At which share of Na replaced by Li does the mean nearest-neighbour distance of NaH (rock salt) come to 2.32 Å, within 0.02 Å? Calculations with r2SCAN in GPAW answer this. Runs are available only at the following settings: 0, 25, 50, 75 and 100 %.

Starting at 0 %, the calculation gives 2.39 Å.

Since the first value, taken at one end of the available settings, was too high, the remaining candidates all lie on a single side. Next comes 25 %, and it gives 2.32 Å. That is within the tolerance, so the search ends here.